### Finding the share of S replaced by Se that gives ZrSn2S6 (single layer) a chosen lattice parameter b

Calculations with r2SCAN in VASP are used to find the share of S replaced by Se at which ZrSn2S6 (single layer) has a lattice parameter b of 19.1893 Å, to within 0.0400 Å. At settings other than 0, 16.7, 50, 83.3 and 100 %, no runs could be done.

At 16.7 %, the first calculation gives 19.3439 Å. The value is too high. Since a single run does not show the direction, a second run follows at 50 %, giving 19.6582 Å.

From a straight line through the last two runs, the target should be reached near 0 %. The run at 0 %, the nearest available setting, gives 19.2122 Å. The result lies close enough to 19.1893 Å to count as a match, and the search stopped here.

The runs described so far are summarised below in the order in which they were made.

| share replaced (%) | b (Å) |
|---|---|
| 16.7 | 19.3439 |
| 50 | 19.6582 |
| 0 | 19.2122 |